Which of 10 crystals that contain barium has a bulk modulus of 65 GPa, within 6 GPa? The search answers this by calculating one candidate at a time with PBEsol in VASP. The table shows the formation energy for each candidate. These values were obtained in earlier calculations.

```
candidate    structure  formation energy (eV/atom)
BaHf2SnO6       P4/mmm                      −3.006
BaTaNO2         P4/mmm                      −2.421
Ba2ZrTiO6       P4/mmm                      −3.298
BaSrTaAlO6       F-43m                      −3.175
Ba2ZnTeO6        Fm-3m                      −2.082
BaAl2Te4          I422                      −0.857
Ba3GeO           Pm-3m                      −1.376
BaNa4S2Cl2      P4/mmm                      −1.444
BaSrCu2S2F2       P4mm                      −2.117
BaPb              Cmcm                      −0.616
```

For crystals that contain barium, earlier results link formation energy and bulk modulus. A higher value of one mostly comes with a lower value of the other. The choice of candidates follows this.

1. The first candidate is BaSrTaAlO6. Its bulk modulus comes out as 180 GPa.
2. The target is lower than this. A higher formation energy is needed. BaNa4S2Cl2, with −1.444 eV/atom, yields 23 GPa.
3. The last two results define a straight line. It reaches the target at a formation energy of about −1.907 eV/atom. Ba2ZnTeO6 is nearest among those left, at −2.082 eV/atom, and it gives 131 GPa.

The search ends without a match. The results so far place the wanted formation energy between −2.082 eV/atom and −1.444 eV/atom. None of the untried candidates has a formation energy in that range. The closest result is that of BaNa4S2Cl2, at 23 GPa. The search used three runs in total.